Finding the share of Ca replaced by Ba at which CaClF (P4/nmm) reaches a target lattice parameter c

For CaClF (P4/nmm), the share of Ca replaced by Ba is sought at which the lattice parameter c comes to 6.88 Å, with a tolerance of 0.02 Å. Each run is a PET-MAD-S 1.6 calculation in UPET 0.3.1. Calculations are available only at 0, 25, 50, 75 and 100 %.

Beginning at 100 %, the calculation returns 7.28 Å. A value that is too high at the extreme setting of the range leaves only one direction open. The search continued with 50 % and obtained 7.13 Å. The result approached the target but did not reach it. A further step to 0 % gives 6.87 Å. This meets the target 6.88 Å within the tolerance, and no further run is needed.